# Locating the biaxial strain in the (010) plane that yields a desired mean nearest-neighbour distance for Mg5ZnO6 (C2/m)

The aim is a mean nearest-neighbour distance of 2.116 Å (tolerance 0.001 Å) for Mg5ZnO6 (C2/m), to be reached by varying the biaxial strain in the (010) plane. Calculations use rigid-ion Morse in LAMMPS 22 Jul 2025. The accessible settings are restricted to -1.5, -0.75, 0, +0.75 and +1.5 %.

The search begins at 0 %, with a result of 2.108 Å.

The value obtained so far is too low. It is known that stretching a crystal usually moves its atoms apart, so the search moves to +0.75 % and obtains 2.113 Å.

A linear estimate from the last two points places the target near +1.20 %. We run the closest setting, +1.5 %, and obtain 2.116 Å.

No further adjustment is required, as this result meets the tolerance.